## Finding the pressure at which V3Ga (Pm-3n) has the desired density of states at the Fermi level

The aim is to find the pressure at which the density of states at the Fermi level of V3Ga (Pm-3n) comes to 2.077 states/eV per atom, within 0.007 states/eV per atom. Calculations with PBE in Quantum ESPRESSO 7.5 are used for this. Runs may be made at 0, 4, 8 and 16 GPa. No other settings are possible.

A first run is made at 0 GPa. It gives 2.156 states/eV per atom.

The first value, obtained at the extreme setting, exceeds the target. Only one side is left open, and the next run, with 4 GPa, gives 2.114 states/eV per atom.

The last two runs, joined by a straight line, point to about 7.5 GPa. At 8 GPa, the nearest setting available, the result is 2.076 states/eV per atom.

The result lies within the tolerance of the target value, so the search is complete after three runs.